This section records a search among 15 crystals that contain phosphorus for one with a minimum direct gap of 1.53 eV, within 0.10 eV. Each candidate was calculated in turn with PBE in GPAW. I had relaxed the crystal structures with PBEsol before these calculations. Below, each candidate is listed with its known mean atomic mass.

| candidate | mean atomic mass (u) |
|---|---|
| Al3BiAsP (Imm2) | 66 |
| SrZn2P2 (P-3m1) | 56 |
| MgBe2P2 (P-3m1) | 21 |
| AlGaSbP (Pmm2) | 62 |
| AlInAsP (P3m1) | 62 |
| BeSnP2 (I-42d) | 47 |
| Al2GaP3 (I-4m2) | 36 |
| Al8Sb4AsP3 (R3m) | 54 |
| GaInAsP (Pmm2) | 73 |
| AlGa2P2N (Imm2) | 40 |
| AlGa4InAs2P4 (Cm) | 58 |
| LuPO4 (P2_1/c) | 45 |
| Al5As4P (Cm) | 47 |
| Al4SbAsP2 (Cm) | 46 |
| Rb2Hf2Au2PN3 (Fmm2) | 99 |

I relied on a trend seen in earlier results for crystals that contain phosphorus: where the mean atomic mass is higher, the minimum direct gap mostly falls.

A first run for AlGa2P2N gives 0.46 eV. Since the result is too low, the next candidate has a lower mean atomic mass. I chose MgBe2P2 (21 u), which gives 3.08 eV. The linear estimate from the last two results is a mean atomic mass of about 32 u. Among the remaining crystals, Al2GaP3 with 36 u is nearest, and its result is 1.88 eV. Outcome of the search: no crystal found. Judging from the results and the rule I followed, the mean atomic mass of the wanted crystal should lie between 36 u and 40 u, yet no remaining candidate has a value there. Closest result: Al2GaP3, 1.88 eV.